### Cd4P6ICl (C2): setting the density by means of biaxial strain in the (010) plane

At which biaxial strain in the (010) plane does Cd4P6ICl (C2) attain a density of 4.67 g/cm³, within a tolerance of 0.01 g/cm³? Calculations with PBE in VASP are used to answer this. Runs can be carried out at -1.6, -0.8, 0, +0.8 and +1.6 % only.

At 0 %, the starting point, the calculation returns 4.59 g/cm³.

The present value is too low. As stretching a crystal usually lowers its density, the appropriate next setting is -0.8 %. The calculation at this setting gives 4.63 g/cm³.

On a linear estimate from the last two runs, the target lies near -1.60 %. The closest setting available is -1.6 %, and the result there is 4.67 g/cm³.

The run at -1.6 % gives 4.67 g/cm³, which satisfies the target of 4.67 g/cm³. The search is complete after three runs.